Which of the 8 crystals of three elements has a minimum direct gap of 5.4 eV? A result within 0.1 eV is accepted, and the minimum direct gap is obtained for each candidate separately from BLYP calculations in Quantum ESPRESSO. The geometries were taken from an earlier relaxation carried out with HSE06.

Below, each candidate is listed together with its known mean atomic mass.

| candidate | structure | mean atomic mass (u) |
|---|---|---|
| CaPb2O5 | C2/c | 66.81 |
| Sr3SiO | Pnma | 61.39 |
| LiInO2 | R-3m | 38.44 |
| Ge2TeSe | R3m | 87.96 |
| CaSi2O5 | C2/c | 22.03 |
| LiInS2 | R-3m | 46.47 |
| LaBiO4 | C2/c | 68.65 |
| LiInSe2 | R-3m | 69.93 |

Earlier results for crystals of three elements show that those with a higher mean atomic mass mostly have a smaller minimum direct gap. This is used to guide the choice of the next candidate. The search is begun with Ge2TeSe, for which 0.7 eV is obtained. A value below the target calls for a crystal with a lower mean atomic mass. The choice falls on CaSi2O5 (22.03 u), which yields 5.5 eV. Since the target of 5.4 eV is met within the tolerance, this crystal is taken as the answer.